# Search for a specific density among crystals of space group Pm-3m

Which of the 11 crystals of space group Pm-3m has a density within 0.100 g/cm³ of 5.432 g/cm³? I calculated the candidates in turn with PBE+D3(BJ), using CP2K 2026.2.

The mean atomic mass of each candidate is already known and is listed below.

| candidate | mean atomic mass (u) |
|---|---|
| Sb | 121.76 |
| Sr3BiN | 97.17 |
| Ba3SbN | 109.55 |
| Ba3AsN | 100.18 |
| Ba3PN | 91.39 |
| La3AlC | 91.14 |
| K3LiI4 | 78.98 |
| Ba3BiN | 127.00 |
| BaB6 | 28.88 |
| CsK3F4 | 40.77 |
| Sr3BiAs | 109.35 |

The choice of the next candidate is guided by earlier results for crystals of space group Pm-3m, in which a higher mean atomic mass mostly coincided with a higher density.

For the first candidate, Sb, the density comes out as 6.899 g/cm³. The value is too high. Moving to a lower mean atomic mass, the next candidate was K3LiI4, with 78.98 u, and it gave 3.313 g/cm³. Draw a straight line through the last two points. It reaches the target at a mean atomic mass of roughly 104.26 u. Ba3AsN, at 100.18 u, is the closest match left. It gives 5.134 g/cm³. A linear estimate from the last two results points to a mean atomic mass near 103.65 u. The closest remaining candidate is Sr3BiAs, at 109.35 u, which gives 4.577 g/cm³. Contrary to the expected trend, Sr3BiAs took the result further from the target. The mean atomic mass alone does not decide the outcome. Since the result is below the target, I chose a crystal with a higher mean atomic mass, namely Ba3SbN (109.55 u), which gave 5.370 g/cm³. The result agrees with 5.432 g/cm³, which identifies this crystal as the one sought.